Crystals that contain ruthenium screened for a given maximum zone-centre phonon frequency without LO shift

Calculations with PBEsol in the unnamed code were run one candidate at a time to find which of 14 crystals that contain ruthenium had a maximum zone-centre phonon frequency without LO shift of 821 cm⁻¹, within 20 cm⁻¹.

The following table lists the mean atomic mass, already known for each candidate.

```
candidate           mean atomic mass (u)
AgRu3 (Cu3Au type)                   103
AlRu2W (Heusler)                     103
Zr3RuN4 (I4/mmm)                      54
Ir3Ru3W2 (P-6m2)                     156
Al3Cu2Ru (P4/mmm)                     52
Sr2ScRuO6 (Fm-3m)                     42
NbRu2PbO6 (P4/mmm)                    60
Nb3AlRu2 (P4/mmm)                     85
LaRu2Ge2 (I4/mmm)                     97
AlRu2Mo3 (P4/mmm)                     86
Ru3WSi2 (P4/mmm)                      91
RuSi (P2_13)                          65
TaRuGe (P4/nmm)                      118
Ta2Ru (I4/mmm)                       154
```

Among crystals that contain ruthenium, earlier results indicated that the maximum zone-centre phonon frequency without LO shift was mostly lower where the mean atomic mass was higher. The search was guided by this.

The search began with Nb3AlRu2. Its maximum zone-centre phonon frequency without LO shift was calculated as 302 cm⁻¹. The value fell short of the target, so the search turned to a crystal with a lower mean atomic mass, Sr2ScRuO6 at 42 u. The result was 819 cm⁻¹. This was the crystal we had been looking for, and the search ended there.